The search seeks, among 11 crystals that contain tungsten, one with a shear modulus of 68 GPa to within 5 GPa, calculating each candidate in turn with PET-OMat-S in UPET. The volume per atom of each candidate, known from earlier calculations, is listed below.

```
candidate   structure  volume per atom (Å³)
NbVWSi6          I4mm                  13.8
Ta2MnCrW2        C2/m                  15.5
NbW3Si8          C2/m                  13.9
Ag2Pt2WMo3       Pmm2                  15.8
Cr2WMoN4         P3m1                   9.3
NbWMo2           Imm2                  16.4
HfNbWC3          P3m1                  11.4
Ta3NbW4          Pmmm                  17.1
Ta2W3CN4        P-6m2                  10.7
Pt2WSnS8         C2/m                  22.2
Nb2NiWMo4      P4/nmm                  15.9
```

Among crystals that contain tungsten, a larger volume per atom has mostly gone with a lower shear modulus in earlier results. The choice of candidates follows this rule.

1. Calculation begins with Ta2W3CN4, whose shear modulus is 147 GPa.
2. To lower the result, Nb2NiWMo4, with a larger volume per atom of 15.9 Å³, is calculated next: 75 GPa.
3. From the last two results, a linear estimate gives a volume per atom of about 16.4 Å³. The closest candidate left is NbWMo2 (16.4 Å³), which gives 98 GPa.
4. Against the rule of thumb, NbWMo2 lies further from the target, a sign that volume per atom is not all that counts. To lower the result, Ta3NbW4, with a larger volume per atom of 17.1 Å³, is calculated next: 70 GPa.

This crystal meets the criterion, and the search concludes after four runs.